Setting the lattice parameter a of NbMoTe2Se2 (P-6m2) by way of the pressure

The aim is to find the pressure at which NbMoTe2Se2 (P-6m2) has a lattice parameter a of 3.3389 Å, to within 0.0030 Å. The runs use LDA in GPAW. The choice is limited to 0, 1.5, 3 and 4.5 GPa. Settings in between can't be run.

A first run at 0 GPa comes out at 3.3635 Å. The value so far is too high. Since pressure usually shortens the lattice parameters, the next setting to try is 3 GPa. It gives 3.3173 Å. The linear estimate from the last two runs is about 1.6 GPa. The closest available setting is 1.5 GPa, and it gives 3.3408 Å. That is within the tolerance, so the search stops here.